### Searching single layers that contain selenium for a given electron affinity

Using r2SCAN+rVV10 calculations in VASP, one crystal at a time, we look among 11 single layers that contain selenium for an electron affinity of 3.485 eV, within 0.060 eV. The calculations were done on structures relaxed beforehand with a separate method, PBE+D3(BJ).

The band gap of every candidate is already known from earlier calculations, and the values are collected in the following table.

```json
[
  {"candidate": "Bi2SbAsTe5Se", "band gap (eV)": 0.7},
  {"candidate": "Bi2Se2S", "band gap (eV)": 1.3},
  {"candidate": "MoSe2", "band gap (eV)": 1.7},
  {"candidate": "WMoSe4", "band gap (eV)": 1.6},
  {"candidate": "Sb2TeSe2", "band gap (eV)": 1.1},
  {"candidate": "GaSe", "band gap (eV)": 2.5},
  {"candidate": "Hf2SeS3", "band gap (eV)": 1.2},
  {"candidate": "ZrSe2", "band gap (eV)": 0.7},
  {"candidate": "WSe2", "band gap (eV)": 1.8},
  {"candidate": "GeSn3Se8", "band gap (eV)": 0.6},
  {"candidate": "ZrSe3", "band gap (eV)": 0.5}
]
```

For single layers that contain selenium, earlier results indicate that band gap and electron affinity mostly run against each other. A larger band gap tends to mean a smaller value of electron affinity, and we let this steer the search.

We start with Sb2TeSe2, for which the calculation gives 4.522 eV. The value lies above the target, so the next candidate should have a larger band gap. We take WSe2, with 1.8 eV, and obtain 3.526 eV. We have therefore found the crystal we were looking for, after two runs in total.